## Finding the strain along [110] under uniaxial stress that gives ScInN2 (P4/mmm) a chosen band gap

For ScInN2 (P4/mmm), the band gap should reach 2.608 eV, within 0.006 eV. The strain along [110] under uniaxial stress needed is found with r2SCAN0 in VASP. All structures had first been relaxed, using r2SCAN. Calculations are available only at -1, -0.5, 0, +0.5 and +1 %.

The first result, at 0 %, is 2.588 eV. This is too low, and one run does not show which way to go, so a second run follows at -1 %. It gives 2.624 eV. By a straight line through the last two points the target lies at about -0.56 %. The run at -0.5 %, nearest to it, gives 2.605 eV. This is within the tolerance, so the search ends after three runs.